How the bulk modulus of SrCa (CsCl type) depends on share of Sr replaced by La: status of the search

The aim of this search is the share of Sr replaced by La that brings the bulk modulus of SrCa (CsCl type) to 16.3 GPa within 0.5 GPa. All runs use PBE in SIESTA. My runs are restricted to 0, 25, 50, 75 and 100 %.

I started at 75 %, which gives 24.0 GPa. The value is too high so far. With only one point the direction is unknown, so next I calculated at 25 % and got 18.9 GPa. The last step went the right way but not far enough, so I moved on to 0 %, which gives 16.5 GPa. This meets the target within the tolerance, so I concluded the search after three runs.